## Search over biaxial strain in its plane for a given mean nearest-neighbour distance of ZrTiSe4 (single layer)

The aim of this series of runs is to find the biaxial strain in its plane at which the mean nearest-neighbour distance of ZrTiSe4 (single layer) reaches 2.618 Å, within 0.001 Å. Each run is a PET-OMat-S calculation in UPET. Calculations in this data set can be run only at -1.6, -0.8, 0, +0.8 and +1.6 %, and no intermediate settings are available.

A first calculation at -0.8 % returns 2.603 Å. The value so far was too low, and since stretching a crystal usually moves its atoms apart, the search moved to 0 %, which gave 2.608 Å. According to a linear estimate based on the last two runs, the target is reached at about +1.60 %. The nearest available setting is +1.6 %, where the result is 2.619 Å. With this the search was complete, since the result is within the tolerance.